The aim here is to find the biaxial strain in the (001) plane that gives CrCS (Pmn2_1) a density of 4.97 g/cm³ within 0.01 g/cm³. All calculations were done with LDA in VASP. Only -0.8, 0, +0.8 and +1.6 % can be used as settings.

I started at 0 %, which gives 5.03 g/cm³. At this point the result was too high. It is known that stretching a crystal usually lowers its density, so the next run used +1.6 % and gave 4.92 g/cm³.

Drawing a straight line through the two most recent results puts the target at roughly +0.87 %. The nearest setting I can use is +0.8 %. It gives 4.97 g/cm³. This is within the tolerance of the target, so I stopped the search here.

For reference, all of these runs are collected in the following table in the order I made them.

```
strain (%)  density (g/cm³)
0                      5.03
1.6                    4.92
0.8                    4.97
```